This search fixes the biaxial strain in the (0001) plane for which InSb (wurtzite) reaches a density of 5.391 g/cm³, give or take 0.010 g/cm³. Calculations: PBE, CP2K 2026.2. The setup allows runs at -1.6, -0.8, 0, +0.8 and +1.6 % and at no other settings.

First run at 0 %: 5.325 g/cm³. So far the value is too low, and stretching a crystal usually lowers its density. This points to -1.6 % as the next setting. It gives 5.456 g/cm³.

We fit a straight line to the last two runs, which hits the target near -0.81 %. The run at -0.8 %, closest to that, gives 5.390 g/cm³. This meets the target of 5.391 g/cm³, so no further runs are needed.